Target band gap of GaBSbP (P3m1) via control of biaxial strain in the (0001) plane

This search determines the biaxial strain in the (0001) plane that brings the band gap of GaBSbP (P3m1) to 1.406 eV, within 0.020 eV. Calculations use PBE0@PBE and are performed in GPAW 26.7.0. The geometries are those obtained from an earlier relaxation with PBEsol. Runs are available only at the following settings: 0, +1.5, +3 and +4.5 %.

The initial calculation at 0 % yields 1.905 eV. Run 1 was made at an extreme setting, and its result was too high. The search therefore continues on one side only, with +3 %. Result: 1.681 eV. The target has not yet been reached in the direction of the last step, so the setting is moved further, to +4.5 %. Result: 1.413 eV. At +4.5 %, with 1.413 eV, the condition is fulfilled, and the search ends after three runs.